Biaxial strain in the (001) plane as a means of fixing the volume per atom of ZnSn3O4 (Pmm2)

Target: a volume per atom of 18.6 Å³ ± 0.1 Å³ for ZnSn3O4 (Pmm2). Parameter varied: biaxial strain in the (001) plane. Method: PBE+D3, CP2K 2026.2. Only the settings 0, +1, +2 and +3 % are available for the calculations.

At 0 % the first result is 17.9 Å³. At this stage the result is too low, and stretching a crystal usually gives it more volume. Setting +1 % is therefore run next. It gives 18.2 Å³. Drawing a straight line through the two latest results puts the target near +2.3 %, so the next run is at +2 %. It gives 18.4 Å³. The last two runs, joined by a straight line, place the target at about +3.0 %. At +3 %, the nearest setting available, the result is 18.6 Å³. The result agrees with the target of 18.6 Å³ to within the tolerance, so the search is complete after four runs.